This section finds the strain along [001] under uniaxial stress giving ZrHfO4 (P-4m2) a minimum direct gap of 4.27 eV, within 0.01 eV, using PBE calculations in GPAW. Runs exist for -1.5, -1, -0.5 and 0 % only. Other settings are not covered.

Run 1: 0 %, result 4.33 eV. After the first run, at a boundary setting, the value exceeded the target. The search continues on the one remaining side with −1 %, which yields 4.27 eV. That lies within the tolerance, so no further runs are made.